## Search over strain along [110] under uniaxial stress for a set isotopically pure lattice thermal conductivity at 300 K of SiO2 (rutile)

SiO2 (rutile): which strain along [110] under uniaxial stress gives an isotopically pure lattice thermal conductivity at 300 K of 68.91 W/(m K), to within 1.00 W/(m K)? Calculations with PET-MAD-S 1.6 in UPET should answer this. Calculations are limited to the settings -2, -1, 0, +1 and +2 %.

First run at -2 %: 89.11 W/(m K).

An end setting was used first and its value is too high. Only one side is left to search, and -1 % comes next, with 83.49 W/(m K).

The last two runs, joined by a straight line, meet the target at roughly +1.6 %. Using +2 %, the nearest available, gives 59.82 W/(m K).

Drawing a straight line through the last two points puts the target near +0.8 %. The closest setting on offer is +1 %. Result: 68.25 W/(m K).

Inside the tolerance, so search finished. Total: four runs.

Each of the runs above appears in the following table, in chronological order.

| strain (%) | lattice thermal conductivity at 300 K, single isotopes (W/(m K)) |
|---|---|
| -2 | 89.11 |
| -1 | 83.49 |
| 2 | 59.82 |
| 1 | 68.25 |